The aim is a minimum direct gap of 1.831 eV (tolerance 0.020 eV) for GaN (wurtzite), to be reached by adjusting the pressure. All runs are carried out with VASP 6.6.1 at the PBE level. Runs are limited to the following settings: 0, 3, 6 and 9 GPa.

Starting at 9 GPa, the calculation yields 2.030 eV. The first run was made at an extreme of the available settings, and the value obtained was too high. Only the settings on one side therefore remain, and 3 GPa is taken next. It gives 1.825 eV. The tolerance is met, and no further runs are needed. In all, two runs were made.